Finding the biaxial strain in the (10-10) plane that gives SrTiO3 (R-3) a target volume per atom

We look for the biaxial strain in the (10-10) plane at which SrTiO3 (R-3) has a volume per atom of 13.218 Å³, within 0.040 Å³, and run PBEsol calculations in the unnamed plane-wave code to find it. The data set contains runs at -1.5, 0, +1.5 and +3 % only.

A first run at 0 % returns 12.996 Å³.

Because the value is too low and stretching a crystal usually gives it more volume, the search chooses +3 % next. That run returns 13.474 Å³.

A linear estimate from the last two runs puts the target near +1.4 %. We run at +1.5 %, the closest setting available, and obtain 13.233 Å³.

That matches the target of 13.218 Å³ within the tolerance, and the search ends after three runs.